**Finding a set mean nearest-neighbour distance among crystals of space group Cm**

This entry searches 12 crystals of space group Cm for one with a mean nearest-neighbour distance of 2.0945 Å, within 0.0300 Å. Candidates are calculated one by one with PET-OMat-S in UPET. The table lists the mean atomic mass of all candidates, known beforehand.

| candidate | mean atomic mass (u) |
|---|---|
| Al5GaP5N | 31 |
| Ge2BiSb3Te8 | 124 |
| ScIn3B2N6 | 41 |
| Cs4SnPbSe6 | 111 |
| CoNiPt2 | 127 |
| Mg2CdHgTe4 | 109 |
| Ga3SbAsP | 73 |
| Ga3AlAs4 | 67 |
| GeSn6C5 | 70 |
| Ga4BiSb3 | 107 |
| Al3GaIn2Sb6 | 93 |
| TaNb5C2N4 | 60 |

Among crystals of space group Cm, those with a higher mean atomic mass mostly have a larger mean nearest-neighbour distance. The search uses this. ScIn3B2N6 is calculated first. It gives 1.7793 Å. That is too low. So the next candidate has a higher mean atomic mass: GeSn6C5, with 70 u. It gives 2.2420 Å. A straight line through the last two points meets the target near a mean atomic mass of 61 u. Among those left, TaNb5C2N4 is nearest with 60 u. Its result is 2.1151 Å. This is the crystal searched for. The search ends.